To find which of 14 crystals of three elements reaches a band gap of 2.08 eV within 0.10 eV, candidates are calculated in turn with r2SCAN in GPAW. Structural relaxation was carried out in advance with PBEsol, and the values were calculated for those structures. The mean atomic mass is already known for each candidate and is listed in the following table.

\begin{tabular}{lr}
\hline
candidate & mean atomic mass (u) \\
\hline
AlCuAg (P3m1) & 66 \\
GeSn2Pb (Pmm2) & 129 \\
GaCuSe2 (I4\_1/amd) & 73 \\
LaAlO3 (P-6m2) & 43 \\
MnCoRu2 (P3m1) & 79 \\
MgCdSe2 (R3m) & 74 \\
MgGeO3 (R32) & 29 \\
Ga3AlAs4 (P-43m) & 67 \\
Si2GeC (P3m1) & 35 \\
MgZnSe2 (P3m1) & 62 \\
OsAsP (P2/m) & 99 \\
Zn2TeS (P3m1) & 73 \\
SiGeO4 (Pmn2\_1) & 27 \\
Cd6Te5Se (Cm) & 116 \\
\hline
\end{tabular}

Previous work on crystals of three elements indicates that a higher mean atomic mass usually accompanies a smaller band gap. This relation helps decide which candidate to try next.

1. We begin with GeSn2Pb, for which the calculation gives 0.00 eV.
2. As the result falls short of the target, we turn to a crystal with a lower mean atomic mass, namely MnCoRu2 (79 u), which yields 0.00 eV.
3. To raise the value toward the target, we move to a lower mean atomic mass with MgGeO3, whose mean atomic mass is 29 u. Its result is 3.67 eV.
4. A straight line through the last two results puts the target at a mean atomic mass of about 51 u. Of the candidates left, LaAlO3 (43 u) comes nearest, and it gave 2.11 eV.

This crystal is therefore the one that was looked for, and the search ends here.